The task is to find the pressure that brings the density of BaSi2 (P6/mmm) to 4.43 g/cm³ within 0.01 g/cm³. I use PBEsol in VASP for each run. Only the following settings can be computed: 0, 0.5, 1, 1.5 and 2 GPa.

A first run at 0 GPa yields 4.40 g/cm³.

0.5 GPa is the next setting I try, because the value is too low and pressure raises the density. It yields 4.43 g/cm³.

That is close enough to the target of 4.43 g/cm³, and I stop.